At which pressure does AlB5P6 (Amm2) attain a density of 2.287 g/cm³, within a tolerance of 0.020 g/cm³? Calculations with rev-vdW-DF2 in VASP 6.6.1 are used to answer this. Runs can be carried out at 0, 1.5, 3 and 6 GPa only.

The search begins at 6 GPa, where the result is 2.502 g/cm³. With the value too high, the relation that pressure raises the density determines the side on which to continue. The run at 1.5 GPa returns 2.277 g/cm³. This is sufficiently close to 2.287 g/cm³, and the search concludes at this point.